Finding the share of S replaced by Se that gives Nb2PdS6 (single layer) the desired mean nearest-neighbour distance

The search described below seeks the share of S replaced by Se at which Nb2PdS6 (single layer) has a mean nearest-neighbour distance of 2.54 Å, within 0.01 Å, with every run done with PBEsol in SIESTA 5.4.2. Runs are available at 0, 16.7, 50, 83.3 and 100 % and at no other settings, which means the setting in question can only be one of these.

The initial run is made at 0 % and gives 2.40 Å.

The first run sat at one end of the available settings, and its value came out too low. That left settings on one side only, so the search moved to 16.7 %, which gave 2.42 Å.

Continuing in the same direction, the next run at 50 % gives 2.45 Å.

Since the step was in the right direction yet too small, the next setting, 100 %, lies further on. It gives 2.54 Å.

This satisfies the tolerance, and the search is complete.

The table below lists every run described above, in the order in which it was carried out.

\begin{tabular}{lr}
\hline
share replaced (\%) & mean nearest-neighbour distance (Å) \\
\hline
0 & 2.40 \\
16.7 & 2.42 \\
50 & 2.45 \\
100 & 2.54 \\
\hline
\end{tabular}